Among 8 crystals that contain lithium, we looked for a crystal with a band gap of 7.24 eV, within 0.20 eV. Each candidate was calculated separately with PBE0@PBE in GPAW 26.7.0. The calculations started from crystal structures that had been relaxed with PBE.

The known mean atomic mass of each candidate is given below.

| candidate | structure | mean atomic mass (u) |
|---|---|---|
| Na3Li2Cl5 | C2/m | 26.0 |
| Li7AgO4 | R-3m | 18.4 |
| LiGaO2 | Pna2_1 | 27.2 |
| NaLi2AgS2 | P-4m2 | 34.8 |
| NaLiNbSbS6 | R3 | 43.7 |
| K2LiAlF6 | Fm-3m | 22.6 |
| KLiSnN2 | P-4m2 | 38.6 |
| Li2NbBiO6 | R3 | 41.2 |

Among crystals that contain lithium, earlier results indicated that the band gap was mostly smaller where the mean atomic mass was higher. The search was guided by this.

First, KLiSnN2 was calculated, giving a band gap of 2.00 eV.

That was too low, so a crystal with a lower mean atomic mass came next: K2LiAlF6, whose mean atomic mass was 22.6 u. It gave 10.49 eV.

A linear estimate based on the last two results gave a mean atomic mass of about 28.7 u. LiGaO2, with 27.2 u, came nearest of the candidates left and gave 5.58 eV.

A straight line through the last two results put the target at a mean atomic mass of about 25.6 u. Of the candidates left, Na3Li2Cl5 came nearest, at 26.0 u, and it gave 7.36 eV.

This crystal met the requirement, and no further candidates were checked.